Which of 14 films that contain indium has a surface energy of 0.89 J/m², within 0.06 J/m²? I calculate the surface energy with PBEsol in Quantum ESPRESSO 7.5, one candidate at a time. The table below lists the mean nearest-neighbour distance of each candidate, taken from earlier calculations.

| candidate | crystal structure | film | mean nearest-neighbour distance (Å) |
|---|---|---|---|
| Sc2AlIn2N5(100) | C2/m | 18.3 Å | 2.14 |
| InTe(101) | I4/mcm | 5.4 Å | 2.88 |
| LaInPt(10-10) | P-62m | 13.2 Å | 2.87 |
| CaAlInO4(11-20) | R3m | 8.5 Å | 1.97 |
| Mg4InSb(11-20) | R-3m | 7.1 Å | 2.88 |
| In2S3(0001) | R-3c | 8.8 Å | 2.57 |
| AlGaInP3(010) | Cm | 7.9 Å | 2.37 |
| InAg(11-20) | P3m1 | 9.4 Å | 2.78 |
| InCd2CuS4(100) | I-42m | 8.5 Å | 2.37 |
| In2CS(11-20) | R3m | 7.6 Å | 2.23 |
| ScInO3(11-20) | P3m1 | 11.8 Å | 2.07 |
| In2O3(100) | Pbcn | 4.0 Å | 2.10 |
| GaInO3(10-11) | R-3 | 8.6 Å | 1.92 |
| Ga2InAsP2(010) | Imm2 | 8.0 Å | 2.40 |

Among films that contain indium, earlier results show that a larger mean nearest-neighbour distance mostly comes with a lower surface energy. So I use the mean nearest-neighbour distance to decide which candidate to try.

My first calculation is for GaInO3(10-11), which gives 1.65 J/m². Since the value is too high, I move to InCd2CuS4(100), whose mean nearest-neighbour distance is larger at 2.37 Å. The result is 0.94 J/m². This is the crystal I was looking for, so the search ends after two runs.